Adjustment of the mean nearest-neighbour distance of CaMoO3 (cubic perovskite) by pressure

The aim is to determine the pressure for which CaMoO3 (cubic perovskite) attains a mean nearest-neighbour distance of 2.10 Å, within a tolerance of 0.01 Å. The calculations are carried out in Quantum ESPRESSO with PBE. Calculations are available only at the following settings: 0, 3, 6 and 12 GPa.

At 0 GPa, the initial calculation yields 2.14 Å. So far the result is too high. It is known that pressure usually brings the atoms closer together. The search therefore moves to 3 GPa, which yields 2.13 Å. A straight line through the last two runs reaches the target at about 12.0 GPa. The nearest available setting is 12 GPa, which gives 2.10 Å. This value meets the target of 2.10 Å within the tolerance, which concludes the search.